A search among crystals that contain hafnium for a given c-axis phonon-limited resistivity at 300 K

Calculations with r2SCAN in the unnamed plane-wave code are made one candidate at a time to find which of 13 crystals that contain hafnium has a c-axis phonon-limited resistivity at 300 K of 112 μΩ cm, within 1 μΩ cm. For each candidate, the Drude plasma energy from previous calculations is given in the table below.

\begin{tabular}{lrr}
\hline
candidate & structure & Drude plasma energy (eV) \\
\hline
Hf3C2N & I4/mmm & 5.8 \\
HfTiN2 & P-6m2 & 4.2 \\
ScHfAl & P4/nmm & 2.8 \\
Hf3N2 & R-3m & 3.6 \\
Hf2N & CdI2 type & 4.2 \\
ZrHfCN & P3m1 & 4.5 \\
HfTiC2 & P4/mmm & 3.6 \\
HfS & NiAs type & 3.9 \\
HfTaVN3 & P-6 & 3.2 \\
Hf3C2N & P-3m1 & 5.5 \\
ZrHfN2 & P4/mmm & 9.1 \\
HfCu2Si2 & I4/mmm & 3.2 \\
Hf2InC & R-3m & 4.3 \\
\hline
\end{tabular}

In earlier results for crystals that contain hafnium, the c-axis phonon-limited resistivity at 300 K is mostly lower when the Drude plasma energy is higher. This relation is used to select the next candidate.

The calculation for ZrHfN2, chosen first, gives a c-axis phonon-limited resistivity at 300 K of 15 μΩ cm. Too low. Moving to a lower Drude plasma energy, the next candidate is HfTaVN3 (3.2 eV), with a result of 43 μΩ cm. With the result too low, the search turns to a lower Drude plasma energy. ScHfAl, with 2.8 eV, gives 112 μΩ cm. ScHfAl meets the target with 112 μΩ cm, after three runs.